To locate the biaxial strain in the (0001) plane giving a maximum atomic spin moment of -0.04 μB (within 0.10 μB) for FeCu5Se6 (P3m1), a series of PBEsol calculations was run in VASP 6.6.1. The grid of settings comprised -3, 0, +1.5 and +3 % only.

The initial setting was 0 %, giving 1.60 μB. As the first result lay above the target and its dependence on the setting was not yet known, the next run was made at +1.5 %. This gave 2.33 μB.

According to a linear estimate based on the last two runs, the target lay at about -3.4 %. The next run was therefore made at -3 %, giving 0.00 μB. The result met the target of -0.04 μB within the tolerance, so no further runs were made.